The target is a lattice parameter b of 5.001 Å ± 0.004 Å for FeNiB (Ima2). The pressure is varied and each setting is evaluated with PBEsol in GPAW. Calculations are available only at the following settings: 0, 4, 8 and 16 GPa.

At 16 GPa, the initial calculation yields 4.915 Å. It is known that pressure usually shortens the lattice parameters. As the value so far is too low, the search moves to 4 GPa, which gives 4.977 Å. Taking the last two results as linear gives about −0.6 GPa for the target. The nearest available setting is 0 GPa, with 5.002 Å. With this result inside the tolerance, the search concludes after three runs.